# A search of crystals that contain niobium for a chosen density of states near the Fermi level

The question is which of 10 crystals that contain niobium has a density of states near the Fermi level of 0.547 states/eV per atom, within 0.010 states/eV per atom. The density of states near the Fermi level is calculated with rVV10 in VASP, one candidate at a time. The geometries are taken from an earlier relaxation carried out with PBE. The candidates are listed below together with their known mean atomic mass.

| candidate | structure | mean atomic mass (u) |
|---|---|---|
| Ca2TiNbO6 | P4/mmm | 31.7 |
| Zr2TiNbSi4 | Pm | 54.4 |
| TaNb2C3 | P-3m1 | 67.1 |
| NbMo2 | CdI2 type | 94.9 |
| TiNbPb2O6 | P4/mmm | 65.1 |
| Sr2TiNbO6 | P4/mmm | 41.2 |
| Hf3NbN4 | R-3m | 85.6 |
| NbSiC2 | P6_3mc | 36.3 |
| Hf3NbN4 | C2/m | 85.6 |
| Ba2TiNbO6 | P4/mmm | 51.1 |

Among crystals that contain niobium, a higher mean atomic mass has generally gone together with a higher density of states near the Fermi level in earlier results, which helps to decide which candidate to try.

Starting with Hf3NbN4 (R-3m), the calculation gives 0.344 states/eV per atom.

As the result is too low, the search moves to a higher mean atomic mass and takes NbMo2 (94.9 u), which comes out at 0.550 states/eV per atom.

This result lies within the tolerance, and the crystal is the one sought.